### Searching among crystals that contain zinc for a chosen elastic constant C12

The question is which of 14 crystals that contain zinc has an elastic constant C12 of 47.46 GPa, to within 3.00 GPa. Candidates are calculated one after the other with CHGNet 0.3.0 in the chgnet package.

Previous calculations have determined the mean nearest-neighbour distance of all candidates. The table gives these results.

| candidate | mean nearest-neighbour distance (Å) |
|---|---|
| MgZnCd2O4 (R3m) | 2.05 |
| ZnS (zinc blende) | 2.36 |
| ZnSnPF (P4/mmm) | 2.37 |
| Mg3ZnO4 (Pm-3m) | 2.14 |
| LiZnP (half-Heusler) | 2.48 |
| ZnGeP2 (I-42d) | 2.37 |
| ZnCu2GeS4 (I-42m) | 2.30 |
| MgZn2O3 (P3m1) | 2.00 |
| ZnSe (wurtzite) | 2.48 |
| ZnSnP2 (I-42d) | 2.43 |
| CaZn5 (P6/mmm) | 2.71 |
| ZnSiN2 (P3m1) | 1.80 |
| HfZn2 (cubic Laves) | 2.75 |
| ZnCdCo4O8 (F-43m) | 1.95 |

In crystals that contain zinc, the elastic constant C12 and the mean nearest-neighbour distance have mostly varied in opposite directions in earlier results. The search relies on this tendency when choosing candidates.

1. ZnCdCo4O8 is calculated first. The result is 106.75 GPa.
2. Too high a value calls for a larger mean nearest-neighbour distance. The candidate LiZnP, with 2.48 Å, is calculated next and gives 44.64 GPa.

This crystal is therefore the one sought, and the search ends.